**Search over the share of As replaced by Bi for a target density of Cd2Ge2As3P (C2)**

At which share of As replaced by Bi does the density of Cd2Ge2As3P (C2) come to 5.657 g/cm³, within 0.070 g/cm³? This is determined with PET-OMat-S in UPET. No settings other than 0, 33.3, 66.7 and 100 % were considered in the runs.

Starting at 0 %, a value of 5.088 g/cm³ is obtained. A value that is too low was obtained in the first run, which used the extreme setting. Only one side is therefore left, and 66.7 % is run next, giving 6.179 g/cm³. A straight line through the last two runs reaches the target at about 35 %. The nearest available setting, 33.3 %, gives 5.699 g/cm³. The target of 5.657 g/cm³ is met within the tolerance, and the search is stopped.